# On the share of P replaced by As required for a given reflectance at 589 nm of MgP4 (P2_1/c)

For MgP4 (P2_1/c), the share of P replaced by As is sought at which the reflectance at 589 nm comes to 31.2 %, within 0.2 %. Each run is a calculation with SCAN+rVV10 in VASP 6.6.1. The crystal structures had been relaxed beforehand with HSE06. The set of settings at which calculations were possible is limited to 0, 12.5, 50, 75 and 100 %.

A first run is made at 100 %, giving 39.2 %. A value that is too high at an extreme setting leaves only one direction open. Accordingly, 75 % was examined next, and it gave 36.5 %. On a linear estimate from the last two points, the target should be reached at roughly 26 %. At 12.5 %, the nearest setting available, the calculation gives 31.9 %. The last two results, joined by a straight line, indicate a setting of about 3 %. The next run uses the closest available value, 0 %, and gives 31.3 %. This lies within the tolerance around the target of 31.2 %, and the search ends after four runs.